**Matching a target net spin moment per atom across crystals of three elements**

This page follows a search among 10 crystals of three elements for a net spin moment per atom of 0.19 μB, within 0.04 μB. Each candidate gets its own PBE+U calculation in VASP 6.6.1.

We start from the volume per atom of each candidate, which earlier calculations provide. These values appear in the table below.

```json
[
  {"candidate": "Na2NiF4", "structure": "Pbam", "volume per atom (Å³)": 12.36},
  {"candidate": "GdRh3Si7", "structure": "R-3c", "volume per atom (Å³)": 15.37},
  {"candidate": "ZnCr2O4", "structure": "I4_1/amd", "volume per atom (Å³)": 10.86},
  {"candidate": "Mn11HgO16", "structure": "C2", "volume per atom (Å³)": 12.08},
  {"candidate": "Eu2Cu12P7", "structure": "P-3", "volume per atom (Å³)": 14.66},
  {"candidate": "LiFeF3", "structure": "Cmc2_1", "volume per atom (Å³)": 11.64},
  {"candidate": "Eu2Cu3P4", "structure": "Ibam", "volume per atom (Å³)": 18.17},
  {"candidate": "Sc2CrO5", "structure": "Cmc2_1", "volume per atom (Å³)": 12.57},
  {"candidate": "Cs3Gd2Br9", "structure": "R-3c", "volume per atom (Å³)": 40.97},
  {"candidate": "CrAg5F8", "structure": "R-3m", "volume per atom (Å³)": 17.27}
]
```

Earlier results for crystals of three elements suggest a rule of thumb. If the volume per atom is larger, the net spin moment per atom is mostly larger as well, and this steers the search.

1. First comes ZnCr2O4, with a result of 0.00 μB.
2. The result is too low. Next comes GdRh3Si7, whose volume per atom is larger at 15.37 Å³, and it yields 0.00 μB.
3. This is too low, so we move to a crystal with a larger volume per atom: Eu2Cu3P4, with 18.17 Å³. It gives 1.54 μB.
4. Too high, so we pick CrAg5F8, with a smaller volume per atom of 17.27 Å³, and get 0.21 μB.

This is the crystal we look for, and no further candidates are needed.